## Search over biaxial strain in the (0001) plane for a target in-plane stress in BN (P6_3/mmc)

The biaxial strain in the (0001) plane is sought at which BN (P6_3/mmc) has an in-plane stress of 8.407 GPa (tolerance 2.000 GPa). Runs are done with rev-vdW-DF2 in VASP 6.6.1. The available settings are limited to -1.5, -0.75, +0.75 and +1.5 %, and no runs are possible in between.

Starting at +1.5 %, the result is 15.056 GPa. The result so far is too high, and more stretching needs more tensile stress. On that basis the search continues with -0.75 %, which returns -8.429 GPa. By a linear estimate the target lies at about +0.86 %. The nearest setting, +0.75 %, is run next and gives 7.814 GPa. This agrees with the target within tolerance, which ends the search.